At which biaxial strain in the (0001) plane does the band gap of ZnSiO3 (R32) come to 3.18 eV, within 0.01 eV? Calculations with PBEsol in VASP 6.6.1 answer this. You may choose from -1.5, -1, -0.5 and 0 %, and no other settings are possible.

The first run, at −1 %, gives 3.30 eV. Next, to find out which way to move from a value that is too high, we run at −0.5 %: 3.24 eV. Next, a linear estimate from the last two runs gives about 0.00 %, so the run is made at 0 %. It gives 3.18 eV. The target of 3.18 eV is now met within the tolerance, and the search is complete.